I want to find the biaxial strain in the (10-10) plane at which LiTaO3 (R3c) has a mean nearest-neighbour distance of 1.9229 Å, within 0.0007 Å. For this, I run r2SCAN calculations in the unnamed plane-wave code. I can run the calculations only at the following settings: -1.6, -0.8, 0, +0.8 and +1.6 %.

I start at 0 %. The result is 1.9358 Å. The result so far is too high. Since stretching a crystal usually moves its atoms apart, I move to −0.8 %, which gives 1.9295 Å. I estimate the target at about −1.64 % with a straight line through the previous two runs. Running at −1.6 %, the nearest setting, I obtain 1.9232 Å. That meets the target of 1.9229 Å within the tolerance, and the search ends after three runs.

I list the complete sequence of runs below, in the order in which I performed them.

```
strain (%),mean nearest-neighbour distance (Å)
0,1.9358
-0.8,1.9295
-1.6,1.9232
```